Goal: the pressure at which the lattice parameter a of TaNi2 (I4/mmm) reaches 3.1312 Å, within 0.0020 Å. Calculations use PBE in VASP. The choice is limited to 0, 3, 6 and 9 GPa. Runs at other settings are not possible.

The search starts at 0 GPa, which gives 3.1740 Å. Current value: too high. Since pressure usually shortens the lattice parameters, the search moves toward 3 GPa. The run at 3 GPa gives 3.1587 Å. By a straight line through the last two results, the target lies near 8.4 GPa. 9 GPa is the closest setting available. It yields 3.1308 Å. This is close enough. The search is complete after three runs.